At what pressure does the lattice parameter a of Cu2O (Pn-3m) come to 4.142 Å, within 0.006 Å? Calculations with r2SCAN in GPAW will settle this. It is worth stating the constraint explicitly: the only settings available for runs are 0, 4, 8, 12 and 16 GPa.

Starting at 16 GPa, we find 4.126 Å.

The value so far is too low. Since pressure usually shortens the lattice parameters, the next setting should lie on the side this indicates, and so we take 8 GPa, which gives 4.187 Å.

Since the results at 8 GPa and 16 GPa bracket the target, the next run is at 12 GPa, in between. We obtain 4.155 Å.

Between the neighbouring settings 12 GPa and 16 GPa the result passes the target of 4.142 Å, yet neither run falls within the tolerance. The best we have is 12 GPa, which gives 4.155 Å. If we interpolate linearly, the target corresponds to about 13.8 GPa.

The table below lists every run described above, in the order in which they were made.

```
pressure (GPa)  a (Å)
16              4.126
8               4.187
12              4.155
```